Exercise: which of 12 films that contain magnesium has an ionisation energy of 5.003 eV, within 0.070 eV? The ionisation energy is calculated with PBE in SIESTA, one candidate at a time.

Start with what is known. Earlier calculations give the following band gaps for the candidates.

```json
[
  {"candidate": "MgZnO2(11-20)", "crystal structure": "R3m", "film": "4.9 Å", "band gap (eV)": 2.1},
  {"candidate": "Mg3Bi2(11-20)", "crystal structure": "P-3m1", "film": "4.7 Å", "band gap (eV)": 1.1},
  {"candidate": "Mg2Sn2TeSeC2(11-20)", "crystal structure": "–", "film": "8 Å, Se at the surface", "band gap (eV)": 0.2},
  {"candidate": "MgHg4S5(11-20)", "crystal structure": "R3m", "film": "4.2 Å", "band gap (eV)": 1.9},
  {"candidate": "MgZn2CdS4(11-20)", "crystal structure": "P3m1", "film": "7.9 Å", "band gap (eV)": 2.6},
  {"candidate": "MgZn3CdCuO6(10-10)", "crystal structure": "–", "film": "10 Å, Cu at the surface", "band gap (eV)": 0.3},
  {"candidate": "MgMnS2(010)", "crystal structure": "Cm", "film": "7.3 Å", "band gap (eV)": 0.7},
  {"candidate": "MgTe(10-10)", "crystal structure": "P6_422", "film": "6.5 Å", "band gap (eV)": 1.9},
  {"candidate": "Mg2SeS(11-20)", "crystal structure": "P3m1", "film": "6.2 Å", "band gap (eV)": 3.1},
  {"candidate": "Mg2ZnO3(001)", "crystal structure": "Immm", "film": "9.1 Å", "band gap (eV)": 1.4},
  {"candidate": "MgSiO3(100)", "crystal structure": "C2/m", "film": "20.8 Å", "band gap (eV)": 3.0},
  {"candidate": "MgBe3O4(11-20)", "crystal structure": "P3m1", "film": "7.2 Å", "band gap (eV)": 4.2}
]
```

Among films that contain magnesium, a larger band gap mostly goes with a higher ionisation energy. This is known from earlier results, and it guides our choice.

Start with MgBe3O4(11-20). Its ionisation energy is 6.095 eV.

The value exceeds the target. Next is MgZn2CdS4(11-20), with a smaller band gap, namely 2.6 eV. The calculation gives 6.148 eV.

For MgZn2CdS4(11-20) the value moved the wrong way. The rule of thumb fails here. The band gap alone does not decide the result. We continue. We are too high. A crystal with a smaller band gap should help. MgMnS2(010) has 0.7 eV and gives 4.973 eV.

This crystal meets the target of 5.003 eV. We stop after three runs.